For TiNbN2 (I4_1/amd), we look for the thickness of a film with (001) faces that gives a density of states near the Fermi level of 0.706 states/eV per atom (within 0.010 states/eV per atom). Calculations with optB88-vdW in CP2K 2026.2 will tell us. Before these calculations, each structure was relaxed with r2SCAN. Keep in mind that we cannot pick any setting we like. Runs exist for 4.3, 6.4, 8.6 and 10.7 Å and nothing else.

Our starting point is 10.7 Å. There the value is 0.461 states/eV per atom. The first run sat at the edge of the available settings. Its result was too low, so every remaining candidate lies on one side. We try 8.6 Å and get 0.482 states/eV per atom.

The last step went the right way, but not far enough. So we go further, to 6.4 Å. It gives 0.524 states/eV per atom. Right direction, too small a step. We continue to 4.3 Å. There the value is 0.705 states/eV per atom. This is close enough to the target of 0.706 states/eV per atom. We stop here.